Calculations with PET-MAD-S 1.6 in UPET 0.3.1 locate the thickness of a film with (11-20) faces at which the mean nearest-neighbour distance of NbP (WC type) comes to 2.506 Å, accepting a deviation of 0.001 Å. We compute this quantity only at 6.7, 8.3, 10 and 11.6 Å.

The first run, at 8.3 Å, gives 2.497 Å. This is too low, and a single run does not show which way to go, so we add a second run at 11.6 Å, which gives 2.510 Å. The target lies between the results at 8.3 Å and 11.6 Å, so we run at 10 Å next, which gives 2.505 Å. This run satisfies the tolerance and completes the search.